### Candidates among crystals that contain phosphorus with a prescribed bulk modulus

Among 16 crystals that contain phosphorus, one with a bulk modulus of 210.3 GPa, within 6.0 GPa, was searched for by calculating candidates one by one with PBE in CP2K. For each candidate, the table below lists the volume per atom from earlier calculations.

\begin{tabular}{lrr}
\hline
candidate & structure & volume per atom (Å³) \\
\hline
B2PN & P3m1 & 8.9 \\
AlGaPN & Pmm2 & 15.6 \\
In4AsP2N & R3m & 24.7 \\
Al4AsP3 & Amm2 & 21.6 \\
AlIn3P4 & P-43m & 25.0 \\
Ta3P2C & R32 & 14.5 \\
InBPN & P3m1 & 14.2 \\
In2AsP & P-4m2 & 28.3 \\
B3SbAsP & P3m1 & 14.7 \\
NiP2 & C2/c & 15.0 \\
GaAlP2 & P3m1 & 21.0 \\
Al3Ga2InP6 & P31m & 21.8 \\
Al3AsP2 & Imm2 & 21.8 \\
AlB2P3 & I-4m2 & 14.5 \\
GaB3P4 & P-43m & 13.9 \\
In3AsP2 & P3m1 & 27.7 \\
\hline
\end{tabular}

Among crystals that contain phosphorus, a larger volume per atom has mostly gone with a lower bulk modulus in earlier results. The search was guided by this relation.

We began with Al3AsP2, whose bulk modulus comes out as 76.8 GPa. The result falls short of the target. Moving to a smaller volume per atom, we calculated B2PN (8.9 Å³) and obtained 213.0 GPa. With this result within the tolerance, the crystal meets the target of 210.3 GPa, and no further candidates were examined.